In-plane stress of BiSbTe2S (Cm) as a function of biaxial strain in the (100) plane

The in-plane stress of BiSbTe2S (Cm) depends on the biaxial strain in the (100) plane. The setting at which it reaches −1.20 GPa, within 0.10 GPa, is located here by calculations with PBE+D3(BJ) in VASP. Calculations can be performed only at the following settings: -1.6, -0.8, +0.8 and +1.6 %.

A first calculation at +1.6 % yields 1.12 GPa.

At this stage the result is too high. It is known that more stretching needs more tensile stress, and the search therefore moves to −0.8 %, where the value is −0.61 GPa.

According to a straight line through the last two points, the target lies at about −1.62 %. Of the available settings, −1.6 % is nearest. It yields −1.24 GPa.

This result agrees with the target of −1.20 GPa within the tolerance, and the search ends after three runs.

For reference, every run is collected below in the order of execution.

```
strain (%),in-plane stress (GPa)
1.6,1.12
-0.8,-0.61
-1.6,-1.24
```